# Share of Ni replaced by Pd required for a chosen band gap in Cs2Ni3Se4 (Fmmm)

Target: a band gap of 0.863 eV for Cs2Ni3Se4 (Fmmm), to within 0.060 eV, by varying the share of Ni replaced by Pd. Calculations were done with PBE in CP2K. Calculations can only be run at the following settings: 0, 33.3, 66.7 and 100 %.

A first calculation at 100 % yields 0.981 eV.

Starting from an extreme setting gave a value above the target. That leaves only the settings on one side, and 66.7 % comes next, at 0.689 eV.

No setting meets the tolerance. The target of 0.863 eV lies between the results for the neighbouring settings 66.7 % and 100 %, but neither is close enough. The closer is 100 %, at 0.981 eV. A straight line between the two results reaches the target at about 87 %.